We look for the strain along [001] under uniaxial stress that brings the minimum direct gap of Cs2Au2I3Cl3 (Fmm2) to 0.82 eV, with a tolerance of 0.02 eV. Each run uses PBE in GPAW 26.7.0. You can run the calculation only at -3.6, -2.4, -1.2 and 0 %.

At 0 %, the first calculation yields 1.08 eV. The first value is too high, and the setting behind it already lies at the edge of the range. The remaining candidates all lie on one side, and -1.2 % comes next. It yields 0.97 eV.

The last two runs, joined by a straight line, suggest about -2.8 %. The closest available choice is -2.4 %, and it yields 0.83 eV. With this result the search is complete.